The question here is at which strain along [001] under uniaxial stress the mean nearest-neighbour distance of Co3PtSi2Ge2 (Pm) reaches 2.323 Å, within 0.001 Å. I answered it with r2SCAN calculations in VASP. The calculations can only be done at -2, -1, 0, +1 and +2 %.

I started at 0 %. This gives 2.320 Å. So far the result is too low. Since stretching a crystal usually moves its atoms apart, the next setting should be +1 %. The run with +1 % gives 2.324 Å. The result matches 2.323 Å within the tolerance. So the search stops after two runs.